This search uses optB88-vdW in CP2K to find the biaxial strain in the (001) plane at which TiNbMoN3 (Amm2) reaches a density of 7.398 g/cm³ within 0.020 g/cm³. Runs were not possible at arbitrary settings. We could use -1.6, -0.8, 0, +0.8 and +1.6 % and no others.

To start, we try -0.8 %, which gives 7.582 g/cm³.

The result so far is too high. Since stretching a crystal usually lowers its density, the next setting should lie on the side that corrects this, so we ran +0.8 %, which gave 7.403 g/cm³. This meets the target within the tolerance, and the search stops here. All together, two runs were made.